### Finding the pressure that gives TiWN2 (R-3m) a chosen Fermi velocity

Runs with PBEsol in SIESTA 5.4.2 are used to find the pressure that brings the Fermi velocity of TiWN2 (R-3m) to 6.186 ×10⁵ m/s, within 0.007 ×10⁵ m/s. The choice is limited to 0, 1.5, 3 and 4.5 GPa, since runs are possible only there.

A first run at 0 GPa yields 6.106 ×10⁵ m/s. Too low at the end of the range: the first run leaves only one side to search. Running 3 GPa next gives 6.168 ×10⁵ m/s. Through the last two results, a straight line meets the target at about 3.9 GPa, so the next run is at 4.5 GPa. It gives 6.202 ×10⁵ m/s. No setting meets the target of 6.186 ×10⁵ m/s. It lies between the results for 3 GPa and 4.5 GPa, and the closer of these is 4.5 GPa with 6.202 ×10⁵ m/s. Linear interpolation places the target near 3.8 GPa.